The elastic constant C12 of crystals with the Heusler structure: a search for a target value

Which crystal should we pick? The candidates are 14 crystals with the Heusler structure. The goal is an elastic constant C12 of 192.09 GPa, within 6.00 GPa. We compute the elastic constant C12 of each candidate separately, with PBEsol in VASP 6.6.1.

From earlier calculations, we have the following values of mean nearest-neighbour distance.

| candidate | mean nearest-neighbour distance (Å) |
|---|---|
| LiIn2Ir | 2.79 |
| CdAg2Au | 2.83 |
| ScGaAg2 | 2.81 |
| NbGaNi2 | 2.56 |
| YInAg2 | 2.98 |
| Ca2AgSb | 3.22 |
| LiAl2Ir | 2.60 |
| LiAl2Pd | 2.62 |
| FeCoPt2 | 2.59 |
| AlOs2Mo | 2.64 |
| LiZn2Ru | 2.57 |
| AgAuPd2 | 2.73 |
| LiGa2Ir | 2.61 |
| TaGaRu2 | 2.65 |

Among crystals with the Heusler structure, a larger mean nearest-neighbour distance mostly goes with a lower elastic constant C12. This guides our choice. First up: ScGaAg2. We get an elastic constant C12 of 103.09 GPa. To bring the value up, the next candidate has a smaller mean nearest-neighbour distance: NbGaNi2 (2.56 Å). The result is 195.40 GPa. This crystal meets the target, 192.09 GPa, and we stop after two runs.